The aim is to find which of 16 crystals that contain tin has an estimated Vickers hardness of 18.81 GPa, to within 0.60 GPa. The estimated Vickers hardness is calculated for one candidate at a time with PET-OMat-S in UPET.

Earlier calculations give the following bulk modulus for the candidates:

```
candidate,bulk modulus (GPa)
Si6Ge7Sn (R3),67.30
Si4Ge5Sn2C (P3m1),63.80
Si7Sn3 (R3m),63.21
Ge4Sn (I-4m2),50.53
Si2SnC3 (P6_3mc),168.90
Si3Ge4SnC8 (Fmm2),171.29
SiSn (P-6m2),52.56
Si3GeSn2 (P3m1),53.78
Sn3N4 (Fd-3m),153.99
SiGe2Sn3C2 (Cmm2),71.49
Si14GeSn (Cm),79.16
Si4GeSn3 (P-43m),56.08
Si3Sn (P-4m2),69.35
Si3Ge3SnC (R3m),78.25
GeSn5N8 (R-3m),160.94
Si5Ge5SnC (Cm),76.49
```

In earlier results for crystals that contain tin, those with a higher bulk modulus have mostly had a higher estimated Vickers hardness. This trend, which holds for crystals that contain tin, is used to guide the choice.

The first candidate is Si3Ge3SnC, with an estimated Vickers hardness of 6.92 GPa.

This is too low, so a crystal with a higher bulk modulus is tried next: Si3Ge4SnC8, whose bulk modulus is 171.29 GPa. It gives 21.77 GPa.

On a linear estimate, the target corresponds to a bulk modulus near 152.74 GPa. Among the remaining crystals Sn3N4 is closest, at 153.99 GPa, and its result is 14.26 GPa.

Drawing a straight line through the two latest results gives a bulk modulus of about 164.47 GPa. GeSn5N8, with 160.94 GPa, is the nearest of those remaining and gives 15.02 GPa.

The result falls short of the target, so a crystal with a higher bulk modulus is needed. Si2SnC3, with 168.90 GPa, gives 19.09 GPa.

This crystal is therefore the one that was looked for, and no further candidates need checking.